Finding the pressure that gives KF (rock salt) a chosen lattice parameter a

The question now is at which pressure the lattice parameter a of KF (rock salt) reaches 5.32 Å, to within 0.02 Å. I answer it with PET-MAD-S 1.6 calculations in UPET. I can only run the calculation at 0, 2.5, 5, 7.5 and 10 GPa, so I will restrict the search to these settings.

I begin at 2.5 GPa, which gives 5.21 Å. The value so far is too low. Since pressure usually shortens the lattice parameters, I move to 0 GPa, which gives 5.32 Å. This is close enough. The answer is 0 GPa, where the value is 5.32 Å.